At which pressure does the Fermi velocity of CoSe (NiAs type) reach 3.623 ×10⁵ m/s, within 0.007 ×10⁵ m/s? Calculations with rSCAN in GPAW are used to find out. All structures had been relaxed with PBEsol before these calculations. Calculations are available only at 0, 1.5, 3 and 6 GPa.

The search begins at 0 GPa, which gives 3.479 ×10⁵ m/s.

A value too low at the extreme setting leaves settings on one side only. Of these, 1.5 GPa comes next. Its result is 3.516 ×10⁵ m/s.

A linear estimate from the last two results puts the target near 5.8 GPa. The closest setting available, 6 GPa, gives 3.624 ×10⁵ m/s.

This meets the tolerance. The search is complete.